**Setting the density of Cu2AuAsS4 (P-42m) with the share of S replaced by Se: a worked example**

Our task concerns Cu2AuAsS4 (P-42m). We look for the share of S replaced by Se at which its density is 5.91 g/cm³, within 0.04 g/cm³. The calculations use PBE+D4 and run in CP2K. Only the following settings can be chosen for a run: 0, 25, 50, 75 and 100 %.

We begin at 0 %. The first run gives 5.60 g/cm³. A result that is too low at the outermost setting leaves only one direction open. The subsequent run therefore used 25 %, for which the value was 5.90 g/cm³. The result is close enough to the target of 5.91 g/cm³. We can stop the search now.